At which pressure does the lattice parameter a of In2Cu (CdI2 type) reach 3.2338 Å, within 0.0040 Å? We answer this with a series of PBEsol calculations in the unnamed code. Because the runs could be performed only at 0, 1, 2 and 4 GPa, the search for the wanted value is restricted to these settings.

We begin at 1 GPa, which yields 3.2990 Å. The value so far was too high. Because pressure usually shortens the lattice parameters, the next run used 2 GPa, which gave 3.2743 Å.

From the last two runs, a linear estimate puts the target at roughly 3.6 GPa. At 4 GPa, the closest setting available, the result is 3.2354 Å. This lies within the tolerance, so the search ends here.